### Which crystal fits? A target volume per atom among crystals of space group Imm2

This search covers 10 crystals of space group Imm2. The goal is a volume per atom of 17.1 Å³, within 0.6 Å³. Candidates are calculated one at a time with PET-OMAD-S in UPET.

We already have the mean atomic mass of each candidate. The table shows these values.

| candidate | mean atomic mass (u) |
|---|---|
| Cd5TeSe2S2 | 91.2 |
| BaCaGa4O8 | 41.7 |
| Al2Ga3As5 | 63.8 |
| Ga5Sb3As2 | 86.4 |
| Y2Sc4AlN7 | 34.5 |
| BiAs3Te4Se2 | 110.2 |
| HfTiNbN3 | 60.2 |
| YSc2In3N6 | 50.6 |
| ZrHfSi2SeS | 72.8 |
| La2AuIrSi2 | 120.5 |

Earlier data on crystals of space group Imm2 help here. In these, the volume per atom is mostly larger where the mean atomic mass is higher. This tells us which candidate to try. We start with Cd5TeSe2S2. The result is 27.8 Å³. The last result is too high. We therefore try BaCaGa4O8, whose mean atomic mass of 41.7 u is lower. This gives 13.9 Å³. Draw a straight line through the last two points. It meets the target at a mean atomic mass of about 53.1 u. We take YSc2In3N6, with 50.6 u, which gives 12.4 Å³. The result for YSc2In3N6 moved away from the target. This goes against the rule of thumb. So the mean atomic mass is not all that counts. We continue the search. We are below the target. Next is ZrHfSi2SeS, with a higher mean atomic mass of 72.8 u. Its result is 17.1 Å³. This is the crystal we were looking for. The search stops here.